Among 9 crystals that contain antimony, we look for one whose effective electron mass equals 0.408 mₑ to within 0.020 mₑ. The effective electron mass is calculated with mBJ in VASP, one candidate after another. The geometries entering these calculations come from a prior relaxation with PBE.

From earlier calculations we already know the minimum direct gap of each candidate, as listed in the following table.

| candidate | structure | minimum direct gap (eV) |
|---|---|---|
| AlGa2InSb4 | Pm | 0.342 |
| K2AgSb | Cmcm | 2.052 |
| Al5Sb2As2P | Cm | 1.540 |
| AlGa2SbP2 | P3m1 | 0.477 |
| AlGa6Sb2As5 | Cm | 0.768 |
| Ga5Sb2As2P | Cm | 0.780 |
| Ga6SbAs4P | R3 | 1.082 |
| LiZr2SbO6 | P4/mmm | 3.123 |
| Al2InSbAs2 | Imm2 | 0.981 |

Our choice is guided by earlier results for crystals that contain antimony, in which a larger minimum direct gap mostly went along with a larger effective electron mass.

Our first choice is AlGa6Sb2As5, for which we obtain 0.068 mₑ. To raise the result, a candidate with a larger minimum direct gap is selected: K2AgSb (2.052 eV), giving 0.522 mₑ. If we draw a straight line through the last two results, the target falls at a minimum direct gap of roughly 1.730 eV. The closest remaining candidate is Al5Sb2As2P, at 1.540 eV, which yields 0.413 mₑ. The result lies close enough to the target of 0.408 mₑ, and this crystal is therefore the one sought.